Using UPET with PET-OMat-S, the Young's modulus is calculated for one candidate at a time, to find which of 14 crystals of four elements has a value of 168.6 GPa, within 7.0 GPa. From previous calculations, the volume per atom is known for all of the candidates. These values are collected in the table.

| candidate | volume per atom (Å³) |
|---|---|
| In4NiAuSn4 (C2) | 24.398 |
| ZrTi6PtSi8 (Pm) | 15.341 |
| In3SbPN (P3m1) | 25.544 |
| Sn4TeSe2S (C2/m) | 28.230 |
| MnFe2Ni12Pd (R-3m) | 11.341 |
| Ti2CoNiGe2 (Pmn2_1) | 13.933 |
| Cd2SnTe2Se (P-3m1) | 28.275 |
| TiCoRuW (P4mm) | 14.016 |
| YOs2ReSi2 (Cmmm) | 16.547 |
| K2ZrMoO6 (P4/mmm) | 13.623 |
| Li2AlGaO4 (C2/m) | 8.718 |
| PtIrRuMo3 (Amm2) | 15.053 |
| Co2NiRuSi8 (C2/m) | 13.595 |
| Al4NiPdO8 (F-43m) | 10.259 |

Among crystals of four elements, the Young's modulus has mostly been found to decrease as the volume per atom becomes larger in earlier results, so this helped decide which candidate to try next.

For the first candidate, Ti2CoNiGe2, the calculated Young's modulus is 189.9 GPa. This is too high, so the next candidate has a larger volume per atom: PtIrRuMo3, with 15.053 Å³. It gives 288.3 GPa. The result for PtIrRuMo3 moved away from the target, against the rule of thumb, so the volume per atom is not all that counts. The search goes on from here. Since the result is above the target, a crystal with a larger volume per atom is chosen next. This is In4NiAuSn4, whose volume per atom is 24.398 Å³, and it gives 46.0 GPa. This is too low, so the next candidate has a smaller volume per atom: ZrTi6PtSi8, with 15.341 Å³. It gives 169.1 GPa. Since this lies within the tolerance, this crystal is the one being searched for.